# The biaxial strain in the (001) plane at which Y2ZnRh (P4/mmm) reaches a target volume per atom

The aim of this experiment is to find the biaxial strain in the (001) plane at which Y2ZnRh (P4/mmm) has a volume per atom of 20.958 Å³, with a tolerance of 0.060 Å³. The runs use PBE in GPAW. The possible settings for a run are limited to -3, -1.5, 0, +1.5 and +3 %, so the answer has to be found among these values.

Run 1 is made at 0 %. It gives 21.499 Å³. Because stretching a crystal usually gives it more volume, a result that is too high tells us which side to search next. The protocol takes −1.5 % and obtains 21.244 Å³.

Assuming a straight-line dependence through the last two runs, the target would be met at about −3.2 %. At −3 %, the nearest available setting, the result is 20.978 Å³. That is within the tolerance, and no further run is needed.